# The minimum direct gap of crystals of four elements and the search for a target value

We searched 8 crystals of four elements for one with a minimum direct gap of 0.64 eV, within 0.10 eV. Each candidate was calculated in turn with PBEsol in VASP 6.6.1.

Earlier calculations provide the mean nearest-neighbour distance for all candidates. The table lists them.

| candidate | mean nearest-neighbour distance (Å) |
|---|---|
| Mg2Zn2CdSe5 (R3m) | 2.499 |
| MgHfAl2O6 (P4/mmm) | 1.947 |
| BaFe2SnO6 (R3) | 2.016 |
| Pb6Te3Se2S (C2/m) | 3.053 |
| Cs2ZnS2O6 (R-3m) | 1.875 |
| KLiCdTe2 (I-4m2) | 3.021 |
| KLi2AsO4 (I-42m) | 1.915 |
| MgZn5Te3Se3 (P3m1) | 2.516 |

Among crystals of four elements, a larger mean nearest-neighbour distance mostly goes with a smaller minimum direct gap, according to earlier results. This trend guided the search.

We began with MgHfAl2O6, which gives 2.88 eV. To lower the result, we chose MgZn5Te3Se3, whose mean nearest-neighbour distance is larger (2.516 Å). This gives 0.59 eV. This is the crystal that was sought.